Search for a target electron affinity among films that contain oxygen

Among 13 films that contain oxygen, a crystal is sought whose electron affinity equals 3.156 eV, within 0.200 eV. Each candidate is calculated in turn with SCAN in VASP. For the relaxation of the structures, which was done first, LDA was used. Values of the band gap, taken from earlier calculations, are shown for every candidate in the table.

```
candidate      crystal structure                     film  band gap (eV)
TaNO(001)                 P2_1/c                    5.1 Å           2.22
ZrO2(100)               P4_2/nmc                   10.7 Å           3.92
Ag6SeO2(111)                   –   8 Å, Se at the surface           1.19
MgCd3O4(110)                   –  14 Å, Mg at the surface           0.70
YClO(101)                 P4/nmm                    9.9 Å           4.84
Ta2O5(110)                  Cmmm                   11.0 Å           2.84
CdO(110)                       –  14 Å, Cd at the surface           0.46
ScInO3(11-20)                R3c                   10.7 Å           2.86
HfGeO4(100)                 Cmmm                   12.9 Å           1.79
AlGaO3(100)                 C2/m                   11.5 Å           3.93
TiSiO4(010)                 Cmmm                   15.6 Å           1.26
Ag2O(111)                      –    8 Å, O at the surface           0.81
SnSiO4(010)                 Cmmm                   12.8 Å           2.12
```

Guided by earlier results for films that contain oxygen, in which a larger band gap mostly came with a smaller electron affinity, the search picks its candidates accordingly. Calculation begins with Ag6SeO2(111), which gives 4.189 eV. Too high a result leads to SnSiO4(010), a candidate with a larger band gap (2.12 eV). The calculation gives 5.451 eV. With SnSiO4(010), the value moves away from the target despite the rule of thumb, so the band gap cannot be all that counts. The search proceeds. Because the last result is too high, AlGaO3(100) is chosen next for its larger band gap, 3.93 eV. It yields 3.151 eV. The result matches the target of 3.156 eV within the tolerance, so this is the crystal that was looked for.